**Search for the share of Ni replaced by Pt that yields a specified lattice parameter c in ScNi (CsCl type)**

The question addressed here is which share of Ni replaced by Pt yields a lattice parameter c of 5.5579 Å for ScNi (CsCl type), within 0.0200 Å. It is answered by PET-OMAD-S calculations in UPET. The settings accessible to the calculations are restricted to 0, 33.3, 66.7 and 100 %.

The search is started at 33.3 %, which yields 5.5074 Å. As the value is too low and one run gives no indication of the direction to take, the calculation is repeated at 0 %, yielding 5.4062 Å. The direction of the last step proved wrong. A calculation at 66.7 %, on the other side, gives 5.5970 Å. The search was ended without a match. Although 5.5579 Å lies between the results of 33.3 % and 66.7 %, adjacent in the set of available settings, both deviate by more than the tolerance. The nearest value, 5.5970 Å, was obtained with 66.7 %, and interpolation places the target at about 52 %.